### Finding the strain along [0001] under uniaxial stress at which TiS2 (CdI2 type) has the wanted density

We want to find the strain along [0001] under uniaxial stress at which the density of TiS2 (CdI2 type) comes to 3.257 g/cm³, to within 0.006 g/cm³, using r2SCAN+D3(BJ) calculations in VASP 6.6.1. We can run the calculation at -2, -1, 0, +1 and +2 %, but not at settings between these values.

Our first calculation was done at -2 %. It gives 3.319 g/cm³. Our current value was too high. Physics helps here: stretching a crystal usually lowers its density. That fixes the side of the next setting, -1 %, and the run there gave 3.290 g/cm³. A linear estimate from the two most recent runs gives about +0.1 %. The nearest available setting is 0 %, which yields 3.261 g/cm³. This lies close enough to the target value of 3.257 g/cm³, so no further runs are needed.